# Finding the share of V replaced by Ti that gives VWN2 (Imm2) the wanted lattice parameter c

We want the share of V replaced by Ti at which VWN2 (Imm2) has a lattice parameter c of 4.9779 Å, within 0.0050 Å. The calculations for this are done with PBE in SIESTA. Only the settings 0, 33.3, 66.7 and 100 % can be used for the runs, so we have to pick from this list.

The calculation at 0 % comes first and gives 4.8853 Å.

Here is what we know so far: the first run used the end of the range, and its value is too low. The remaining settings all lie on one side of it. Trying 33.3 % next, we get 4.9175 Å.

With a straight line through the two latest results, we expect the target near 96 %. The nearest setting we have is 100 %, and there we get 4.9778 Å.

Good, that lies within the tolerance of the target value. The search ends here.